What we want is the share of Se replaced by Te at which ZrTiSe4 (single layer) has a density of states near the Fermi level of 0.332 states/eV per atom, give or take 0.010 states/eV per atom. To find it, we run PBE calculations in FLEUR MaX-R8.1. The runs available to us cover 0, 25, 50, 75 and 100 %, and nothing in between.

Starting with 75 %, the result is 0.363 states/eV per atom. Since the value is above the target and one run doesn't show the direction, we add a second run at 100 %, which gives 0.398 states/eV per atom. Put a straight line through the last two results and it crosses the target around 53 %. The closest setting on offer is 50 %, which gives 0.336 states/eV per atom. So we are within the tolerance of the target and can stop here.